We look for the pressure that brings the Poisson's ratio of KF (rock salt) to 0.332 (tolerance 0.006), using PBEsol in Quantum ESPRESSO. Runs are possible only at 0, 5, 10 and 15 GPa.

The first try uses 10 GPa and yields 0.368. This exceeds the target, but one result cannot say which way to move. A second run at 5 GPa gives 0.335. With this result inside the tolerance, the search ends. It takes two runs in all.